### Screening crystals of four elements for a target minimum direct gap

Search among 9 crystals of four elements for a minimum direct gap of 0.57 eV (tolerance 0.08 eV). Each candidate run separately, PBEsol in VASP 6.6.1. Known values of formation energy from previous calculations, per candidate:

| candidate | formation energy (eV/atom) |
|---|---|
| Al2B2PN3 (Pm) | −0.8771 |
| ZrHfSi2Se8 (C222) | −0.6041 |
| LaAl2InO6 (R32) | −2.8507 |
| MgZrAl2O6 (P4/mmm) | −2.7989 |
| Mg2Zn2CdTe5 (Imm2) | −0.5502 |
| HfSi4GeO12 (C2) | −2.7453 |
| MgCdSn2O4 (Pm) | −1.5068 |
| Zn2Cd4Te5Se (Pmm2) | −0.4033 |
| Al4GaAsP4 (Cm) | −0.5099 |

For crystals of four elements, earlier results give a trend: where the formation energy is higher, the minimum direct gap is mostly smaller. The choice of candidates follows this.

Start with MgZrAl2O6: 2.65 eV. Above target. The next candidate, Al2B2PN3, has a higher formation energy of −0.8771 eV/atom and returns 1.53 eV. Above target, so higher formation energy next: Zn2Cd4Te5Se, formation energy −0.4033 eV/atom, gives 0.63 eV. Accepted as the crystal looked for. Total: three runs.